The task is to find, among 13 crystals of space group Pmmm that contain platinum, one with a Debye temperature of 338.8 K to within 4.0 K. Candidates are calculated one by one with PET-OMat-S in UPET.

The following table gives, for each candidate, the mean nearest-neighbour distance as found in earlier calculations.

| candidate | mean nearest-neighbour distance (Å) |
|---|---|
| CoPdPtRu | 2.68 |
| NiPdPtRu | 2.70 |
| Mn2Zn4FePt | 2.66 |
| Fe2CoNi4Pt | 2.50 |
| Fe2Ni5Pt | 2.51 |
| MnFe3Co2Pt2 | 2.57 |
| FeNiPt2 | 2.64 |
| TiAlCoPt | 2.62 |
| FeNi2Pt | 2.53 |
| FeCoPt2 | 2.64 |
| Fe2Ni2Pt3Ir | 2.64 |
| CoNiPt2 | 2.65 |
| MnFeCo2Ni2Pt2 | 2.57 |

Earlier results for crystals of space group Pmmm that contain platinum show that those with a larger mean nearest-neighbour distance mostly have a lower Debye temperature. This guides the choice of candidate.

For FeNi2Pt, the first candidate, the Debye temperature comes out at 366.6 K. With the result above the target, MnFe3Co2Pt2 follows, having a mean nearest-neighbour distance of 2.57 Å, which is larger. Its result is 349.0 K. The result exceeds the target. The next candidate is therefore TiAlCoPt, whose mean nearest-neighbour distance is larger at 2.62 Å, and it yields 362.5 K. TiAlCoPt does not follow the expected tendency: its result moves away from the target, so factors other than the mean nearest-neighbour distance play a part. With the result above the target, Mn2Zn4FePt follows, having a mean nearest-neighbour distance of 2.66 Å, which is larger. Its result is 333.2 K. A linear estimate from the last two results places the target near a mean nearest-neighbour distance of 2.65 Å. The closest remaining candidate is CoNiPt2, at 2.65 Å, which yields 341.6 K. The result falls within the tolerance of the target, so this is the crystal being sought.